The goal is a density of 19.64 g/cm³, within 0.30 g/cm³. There are 14 crystals that contain tantalum to choose from, and each is calculated with optB86b-vdW in VASP only when needed. The following table gives the mean atomic mass, which is known in advance for all candidates:

| candidate | mean atomic mass (u) |
|---|---|
| Ta5NbC3 (P31m) | 114.85 |
| HfTiTa2Si8 (P2) | 67.74 |
| TaAg3 (Cu3Au type) | 126.14 |
| Ta2Se5 (Cmmm) | 108.11 |
| TaAg4 (I4/m) | 122.49 |
| HfTaSi4 (F222) | 78.63 |
| TaN (P-62m) | 97.48 |
| TaAl2Cu (I4/mmm) | 74.61 |
| TiTaNb2N4 (P4/mmm) | 58.83 |
| TaWMoP3 (P3m1) | 92.28 |
| TaWC2 (P4/mmm) | 97.20 |
| TaPt2 (I4/mmm) | 190.37 |
| TaWMoN3 (P3m1) | 83.79 |
| TaNbMo6 (P4/mmm) | 106.19 |

In earlier results for crystals that contain tantalum, crystals with a higher mean atomic mass mostly show a higher density. That is the rule used here to select candidates.

As a first candidate, TaWMoN3 gives 13.39 g/cm³. That is too low, so the next candidate should have a higher mean atomic mass: TaAg4, with 122.49 u. It gives 11.95 g/cm³. For TaAg4, the value moved the wrong way. The mean atomic mass alone does not decide the outcome, so we keep going. Since the result is too low, we pick a crystal with a higher mean atomic mass, namely TaPt2 (190.37 u), and get 19.48 g/cm³. Since the result lies within the tolerance, the search is over and this crystal is the one sought.